The question was which share of S replaced by Se brings the lattice parameter a of Sc4S3O3 (R32) to 5.91 Å, give or take 0.01 Å. I answered it with PBE runs in VASP. We can only run it at 0, 33.3, 66.7 and 100 %.

The starting point was 100 %, which gave 5.97 Å.

My first run was at an end of the range. The value came out too high. That leaves settings on one side only, so I moved to 66.7 %. It gives 5.95 Å.

A linear estimate from the last two runs puts the target near 0 %. I used 0 %, the closest setting available. The result was 5.86 Å.

A straight line through the two latest results hits the target near 37 %. The nearest setting is 33.3 %, and there the result was 5.92 Å.

This lies within the tolerance of the target. The search took four runs.